I need the biaxial strain in the (110) plane at which LaRu2P2 (I4/mmm) has a volume per atom of 17.1 Å³, with a tolerance of 0.1 Å³. To find it I ran r2SCAN calculations in VASP 6.6.1 at several settings. Only the following settings can be run: -2.4, -1.2, 0, +1.2 and +2.4 %.

Starting point: 0 %, with a result of 17.8 Å³.

The value so far is too high. Since stretching a crystal usually gives it more volume, I moved to -2.4 %, which gave 17.1 Å³.

This value is acceptable, and I stopped the search.